### Finding the share of Ba replaced by Sr that gives BaAg2As2 (I4/mmm) the wanted volume per atom

The aim here is to find the share of Ba replaced by Sr at which BaAg2As2 (I4/mmm) has a volume per atom of 22.693 Å³, within 0.060 Å³. The calculations use PBE in the unnamed plane-wave code. Keep in mind that results exist only at 0, 25, 50, 75 and 100 %.

The search begins at 50 %, with a result of 23.365 Å³.
That is too high, and one run doesn't show which way to go, so a second run follows at 25 %. It gives 23.761 Å³.
A straight line through the last two runs reaches the target at about 92 %. The nearest available setting is 100 %, which gives 22.693 Å³.
That result is within the tolerance, which ends the search.

The table below lists every run from the text above, from first to last.

| share replaced (%) | volume per atom (Å³) |
|---|---|
| 50 | 23.365 |
| 25 | 23.761 |
| 100 | 22.693 |